Adjusting share of Mg replaced by In to reach a target volume per atom in MgZnPt (Imma)

Calculations at the PET-MAD-S 1.6 level in UPET are used here to find at which share of Mg replaced by In the volume per atom of MgZnPt (Imma) equals 16.073 Å³, within 0.050 Å³. At present, the calculations can be carried out at 0, 25, 50, 75 and 100 % only.

At 75 %, the first result is 16.718 Å³. Since the value is too high and a single run gives no direction, 50 % is tried next, with a result of 16.444 Å³. Next, 25 % is chosen as the setting nearest to 16 %, where a straight line through the last two runs meets the target. It gives 16.271 Å³. Not far enough yet. Continuing in the same direction to 0 % gives 16.059 Å³. Being within the tolerance, this result concludes the search. Exactly 16.073 Å³ would correspond to about 1.7 %, interpolated between the runs.

In the table that follows, each run described so far is listed in the order in which it was made.

| share replaced (%) | volume per atom (Å³) |
|---|---|
| 75 | 16.718 |
| 50 | 16.444 |
| 25 | 16.271 |
| 0 | 16.059 |